A target density of states near the Fermi level among films that contain barium

We look for a crystal with a density of states near the Fermi level of 0.99 states/eV per atom, give or take 0.03 states/eV per atom, among 12 films that contain barium. Each candidate is calculated in turn with PBEsol in GPAW. We start from results that are already available. Earlier calculations give the following values of mean nearest-neighbour distance for the candidates.

```
candidate          crystal structure                     film  mean nearest-neighbour distance (Å)
BaGa4Sn(11-20)                  P3m1                    4.8 Å                               2.7734
BaSr(010)                          –  13 Å, Ba at the surface                               4.0848
Ba2AuPtAs2(11-20)              P-6m2                    6.6 Å                               2.7310
Ba3Sr(110)                     Fm-3m                   13.7 Å                               4.1171
BaTl2(10-10)                P6_3/mmc                    9.1 Å                               3.2923
BaZn2Sn2(100)                 P4/nmm                    9.5 Å                               2.8582
BaPb(001)                       Cmcm                    7.2 Å                               3.3181
BaAlSi(11-20)                  P-6m2                   10.7 Å                               2.7947
BaPtAs(001)                    P2_13                   13.4 Å                               2.6897
BaAl4(100)                    I4/mmm                    9.1 Å                               2.8353
Ba2N(11-20)                     R-3m                    3.9 Å                               2.4862
BaSrAlGa3(11-20)                P3m1                    6.6 Å                               2.8270
```

To choose among the candidates, we relied on a trend seen in earlier results for films that contain barium: a larger mean nearest-neighbour distance mostly comes with a higher density of states near the Fermi level.

First we calculate Ba2N(11-20) and obtain 0.47 states/eV per atom.

To bring the value up, we take BaPb(001), which has a larger mean nearest-neighbour distance (3.3181 Å). This gives 0.97 states/eV per atom.

That matches the target of 0.99 states/eV per atom, and the search stops after two runs.